We want the biaxial strain in the (11-20) plane at which CrFeO3 (R32) has a volume per atom of 9.921 Å³, with a tolerance of 0.010 Å³. Each run is a rigid-ion Morse calculation in LAMMPS. The available settings are 0, +0.75, +1.5 and +2.25 %. Values between them cannot be run.

The first setting tried is 0 %, which gives 9.669 Å³. At this point the result is too low. It is known that stretching a crystal usually gives it more volume. Applying this, the next setting is +1.5 %, and the run gives 9.835 Å³. A linear estimate from the last two runs puts the target near +2.28 %. We use the closest available setting, +2.25 %. It gives 9.916 Å³. This lies within the tolerance around the target, and the search is complete after three runs.

The following table summarizes every run above, listed in the sequence in which it was done.

| strain (%) | volume per atom (Å³) |
|---|---|
| 0 | 9.669 |
| 1.5 | 9.835 |
| 2.25 | 9.916 |